Among 13 crystals that contain germanium, which one has an effective electron mass of 0.213 mₑ to within 0.010 mₑ? I find out by calculating candidates one by one with r2SCAN, in the unnamed code.

I list the band gap of each candidate as found in earlier calculations.

| candidate | band gap (eV) |
|---|---|
| ScGaSiGeO7 (P1) | 4.648 |
| MgZnGe2O6 (R3) | 3.813 |
| ZrSiGeSnO8 (Imm2) | 2.764 |
| HfGe2SnO8 (I-4) | 3.174 |
| MgGeN2 (I-42d) | 3.187 |
| SrCaGe2O6 (P4/mmm) | 1.322 |
| GeS2 (P6_222) | 1.280 |
| HfSiGeSnO8 (Imm2) | 2.763 |
| HfSi2GeO8 (P2_1) | 5.414 |
| Mg4SiGeO8 (F-43m) | 4.819 |
| MgAg2GeSe2S2 (Fmm2) | 0.827 |
| Cd2SiGeAs3P (P1) | 0.873 |
| Mg2GeSnO6 (C2/m) | 3.182 |

Among crystals that contain germanium, a larger band gap has mostly gone with a larger effective electron mass in earlier results. I let this guide which candidate to try. For HfSi2GeO8, the first candidate, the result is 0.617 mₑ. Too high. I therefore pick Cd2SiGeAs3P, whose band gap is smaller at 0.873 eV, and obtain 0.071 mₑ. Since the result lies below the target, I choose a candidate with a larger band gap. It is HfSiGeSnO8 (2.763 eV), and the result is 0.330 mₑ. To bring the value down I take SrCaGe2O6, whose band gap of 1.322 eV is smaller. It yields 0.205 mₑ. With this result the crystal matches the target, and I stop.